Which of 11 crystals that contain niobium has a density of 9.362 g/cm³, within 0.200 g/cm³? Candidates are calculated one by one, using PBEsol in VASP.

The following table gives the known mean atomic mass for every candidate.

```
candidate,structure,mean atomic mass (u)
TiNb2N3,Immm,46
CaLa2NbO6,P2_1/c,51
TiNb3Al2Ru6,P-3m1,82
NbCrC,P4/nmm,52
NbPtIrRu,P4mm,145
ZrHfNbAlO8,I-4,43
Nb6AlPt,Pm-3,97
YNbSiGeO8,I-4m2,34
LiNbF6,R-3,27
HfNb3Si4,Pm,71
NbP,Cmcm,62
```

Among crystals that contain niobium, a higher mean atomic mass has generally gone with a higher density in earlier results, and the search is steered accordingly. The first calculation, for TiNb2N3, yields 7.549 g/cm³. The value falls short of the target. We therefore moved to NbP, whose mean atomic mass is higher at 62 u, and obtained 6.897 g/cm³. Contrary to the rule of thumb, NbP took the value further from the target, which shows that more than the mean atomic mass is involved. Next comes TiNb3Al2Ru6, chosen for its higher mean atomic mass of 82 u because the last result was too low, and it yields 9.426 g/cm³. That identifies the crystal sought. The search is complete after three runs.